Let's find the pressure at which the volume per atom of GaAlSb2 (P-4m2) hits 28.87 Å³, within 0.10 Å³. We use GPAW with PBE for each run. Keep in mind that runs are possible only at 0, 1, 2 and 4 GPa, and at no other setting.

Starting at 4 GPa, we get 27.94 Å³. Here the physics tells us where to go: pressure lowers the volume per atom. Our value is too low, so we step to 1 GPa and get 29.40 Å³. A straight line through the last two runs reaches the target at about 2.1 GPa. The nearest setting we can use is 2 GPa, and it gives 28.87 Å³. That is within the tolerance of the target, so the search ends here.